# Finding the share of Te replaced by S that gives SnTe (rock salt) the wanted lattice parameter a

At which share of Te replaced by S does the lattice parameter a of SnTe (rock salt) reach 6.274 Å, within 0.001 Å? I answer this question with PBEsol calculations in the unnamed plane-wave code. The settings at which I am able to carry out runs are 0, 3.7, 6.25 and 12.5 %.

I begin at 0 %, which gives 6.288 Å. My first run used a setting at the end of the range, and its value came out too high. Only settings on one side remain, so I try 6.25 % next, which gives 6.272 Å. Somewhere between 0 % and 6.25 % the target must be reached, so I run 3.7 % next. The result is 6.278 Å. Neither 3.7 % nor 6.25 % gives a result within the tolerance, although the target of 6.274 Å lies between them and no setting is available in between. The closest is 6.25 % with 6.272 Å. Interpolating linearly, I estimate that the target is reached at about 5.4 %.